Identification of a crystal with a given elastic constant C11 from among crystals that contain oxygen

Using MACE-MPA-0 in MACE, the elastic constant C11 is calculated for one candidate after another, in order to find which of 10 crystals that contain oxygen reaches 186.62 GPa within 6.00 GPa. The table below lists the formation energy of each candidate, as obtained in earlier calculations.

```
candidate	formation energy (eV/atom)
RbHf2AlO6 (P4/mmm)	-3.0709
Zn3GeO4 (P3m1)	-1.3732
LiOsPb2O6 (Fm-3m)	-1.3532
Zr4Zn3SnO12 (Im-3)	-2.5790
NbSi2BiO8 (I-4m2)	-2.4360
MgZnIn4O8 (F-43m)	-1.8461
LaYH2O2 (P4/nmm)	-2.3557
Sr2HfSnO6 (P4/m)	-2.9574
ZrZnB2O6 (R-3)	-2.6385
Hf2ZnCdO6 (R3)	-2.7131
```

The choice is guided by earlier results for crystals that contain oxygen: where the formation energy is higher, the elastic constant C11 mostly takes a smaller value. Starting with Zr4Zn3SnO12, the calculated elastic constant C11 is 295.06 GPa. The value is too high. Taking MgZnIn4O8 next, whose formation energy is -1.8461 eV/atom and thus higher, gives 183.78 GPa. This crystal therefore satisfies the condition, and the search ends after two runs.